Sought is the share of W replaced by Mo that brings the lattice parameter b of NbW3Se8 (Pmm2) to 12.888 Å, to within 0.004 Å, as calculated with r2SCAN+D3(BJ) in the unnamed code. Only the following settings are available: 0, 33.3, 66.7 and 100 %.

Run one is made at 0 % and gives 12.939 Å.

At the outermost setting the value was already too high. The remaining settings therefore all lie on one side, and 66.7 % comes next, giving 12.889 Å.

That result is close enough to the target of 12.888 Å, and the search stops after two runs.